We look for a maximum zone-centre phonon frequency without LO shift of 522 cm⁻¹, within 10 cm⁻¹, among 10 crystals that contain cadmium. Each candidate is calculated in turn with PBE in GPAW.

Each candidate's mean atomic mass is known beforehand:

| candidate | mean atomic mass (u) |
|---|---|
| Cd2PbSe3 (P-3m1) | 111.49 |
| Cd2AsBr (P3m1) | 94.91 |
| ZnCd3Se4 (P-43m) | 89.81 |
| In2CdTe2Se2 (C2) | 107.88 |
| BaCd2SeC (P3m1) | 90.63 |
| MgCd2Ag (Heusler) | 89.25 |
| CdAu3 (Cu3Au type) | 175.83 |
| Mg2ZnCdO4 (P3m1) | 36.30 |
| Li2LaCd (Heusler) | 66.30 |
| TaCdSe2 (P-6m2) | 112.83 |

In previous results for crystals that contain cadmium, the maximum zone-centre phonon frequency without LO shift is mostly lower when the mean atomic mass is higher. That trend guides which candidate to try.

The search begins with MgCd2Ag, whose maximum zone-centre phonon frequency without LO shift is 191 cm⁻¹.

The value falls short, so the next choice is Mg2ZnCdO4, with a lower mean atomic mass of 36.30 u. It comes out at 605 cm⁻¹.

That is above the target, so the next candidate has a higher mean atomic mass: Li2LaCd, at 66.30 u. It gives 281 cm⁻¹.

The runs are finished, with no crystal reaching the target. The search rule and the results collected so far suggest a mean atomic mass between 36.30 u and 66.30 u. Among the candidates not yet tried, none falls between these two values. The best result came from Mg2ZnCdO4, at 605 cm⁻¹.